Which of 11 crystals with the half-Heusler structure has a maximum zone-centre phonon frequency without LO shift of 175 cm⁻¹, within 9 cm⁻¹? The maximum zone-centre phonon frequency without LO shift is calculated for one candidate at a time with AM05 in SIESTA 5.4.2.

The mean atomic mass of each candidate is known in advance and given below.

\begin{tabular}{lr}
\hline
candidate & mean atomic mass (u) \\
\hline
LiPtSi & 76.7 \\
ScNiSb & 75.1 \\
TaNiSi & 89.2 \\
NbNiSi & 59.9 \\
TiPtGe & 105.2 \\
LiZnSb & 64.7 \\
VCoSi & 46.0 \\
LiZnN & 28.8 \\
LiZnP & 34.4 \\
HfPtGe & 148.7 \\
LuNiSb & 118.5 \\
\hline
\end{tabular}

Earlier calculations on crystals with the half-Heusler structure show mean atomic masses and maximum zone-centre phonon frequencies without LO shift mostly moving in opposite directions: a higher mean atomic mass tends to come with a lower maximum zone-centre phonon frequency without LO shift. The search relies on this.

The search starts with ScNiSb, which yields 259 cm⁻¹.

The result lies above the target. A crystal with a higher mean atomic mass comes next, TiPtGe (105.2 u), and gives 243 cm⁻¹.

To bring the value down, the next choice has a higher mean atomic mass: LuNiSb, with 118.5 u, giving 213 cm⁻¹.

The last two results, joined by a straight line, point to a mean atomic mass of roughly 135.3 u. Among those left, HfPtGe is closest at 148.7 u, and its result is 179 cm⁻¹.

The result meets the target, so this crystal ends the search.